This memo records a search for the pressure at which SiGePbC (R3m) has a lattice parameter a of 3.097 Å, within 0.006 Å, using PBEsol in Quantum ESPRESSO. Only the settings 0, 4, 8 and 16 GPa can be run.

The search starts at 0 GPa, which gives 3.134 Å.
Value so far: too high. Known behaviour: pressure usually shortens the lattice parameters. Next setting: 4 GPa, result 3.100 Å.
The result meets the target of 3.097 Å within tolerance. The search ends after two runs.